The question is which of 9 crystals that contain sulfur reaches a density of states near the Fermi level of 1.04 states/eV per atom, with a tolerance of 0.01 states/eV per atom. PW91 calculations in FLEUR test one candidate at a time. Geometries come from a prior relaxation with PBE.

Each candidate comes with a known mean atomic mass:

| candidate | mean atomic mass (u) |
|---|---|
| Nb4PC2S (P-6m2) | 57.3 |
| LiTiS2 (R-3m) | 29.7 |
| Zn4Bi2S (P4/mmm) | 101.6 |
| Ta2SbPS2 (Cm) | 96.5 |
| Hg2SeS (R-3m) | 128.1 |
| InAgSO (P3m1) | 67.7 |
| Hg2Sn2TeS3 (Pmmm) | 107.8 |
| Hf2S (P6_3/mmc) | 129.7 |
| FeS (NiAs type) | 44.0 |

Among crystals that contain sulfur, a higher mean atomic mass mostly goes with a lower density of states near the Fermi level, according to earlier results. The choice of candidate follows this.

The search starts with Hg2SeS, which gives 0.49 states/eV per atom.

The value falls short, so the next candidate has a lower mean atomic mass: FeS (44.0 u), giving 1.04 states/eV per atom.

Its result matches the target of 1.04 states/eV per atom within the tolerance, and the search stops after two runs.